The task is to find the biaxial strain in the (001) plane that brings the density of Ta2W2C3N (Fmm2) to 15.18 g/cm³, within 0.05 g/cm³. Each run is a calculation with PBE in VASP. The calculations are limited to the settings -4.5, -3, -1.5 and 0 %.

Start with a run at 0 %. This gives 14.84 g/cm³. Physics helps here: stretching a crystal usually lowers its density. The current value is too low. So we move to -1.5 %. Its result is 15.15 g/cm³. This lies within the tolerance, so we are done.